At which strain along [001] under uniaxial stress does the transverse strain of HfCl4 (P2/c) come to -0.26 %, within 0.03 %? Calculations with PBE+D3(BJ) in GPAW 26.7.0 answer this. Only the settings -1, -0.5, +0.5 and +1 % can be used for the calculations.

A first run at -0.5 % gives 0.14 %. So far the result is too high. It is known that a crystal that is stretched in one direction usually shrinks across it, and this points to +1 % as the next setting. That run gives -0.27 %. This is within the tolerance, so the search ends here after two runs.